## Identifying crystals of three elements with a target band gap

The aim is to identify, from 12 crystals of three elements, a crystal whose band gap equals 3.800 eV with a tolerance of 0.300 eV. Candidates are calculated one after another with HSE06 in VASP. The crystal structures had previously been relaxed with LDA.

Each candidate is listed below together with its mean atomic mass, which is known beforehand.

```
candidate                  mean atomic mass (u)
RbNa5S6 (Amm2)                            32.73
PbTiO3 (cubic perovskite)                 60.61
Li8SiO6 (P6_3cm)                          11.97
YTaO4 (P-4m2)                             55.64
Ga4PN3 (P-43m)                            43.99
NaBr2F (P4/mmm)                           50.45
HfSi2O6 (C222)                            36.74
Hg3Te2Se (P3m1)                          155.99
Al2AsP (P3m1)                             39.96
Zn5HgTe6 (P3m1)                          107.76
Si3Ge3N8 (Pm)                             29.59
Hg2TeSe (P3m1)                           151.94
```

Among crystals of three elements, previous calculations show that a higher mean atomic mass generally accompanies a smaller band gap. The selection is informed by this correlation. We begin with PbTiO3, for which the band gap is 2.667 eV. With the value too low, a lower mean atomic mass is sought, and HfSi2O6 (36.74 u) is selected. It returns 6.699 eV. Joining the two most recent results with a straight line indicates a mean atomic mass of roughly 53.90 u. YTaO4, at 55.64 u, is the closest remaining choice and returns 3.992 eV. As this matches the target within the tolerance, the crystal sought has been found and the search terminates.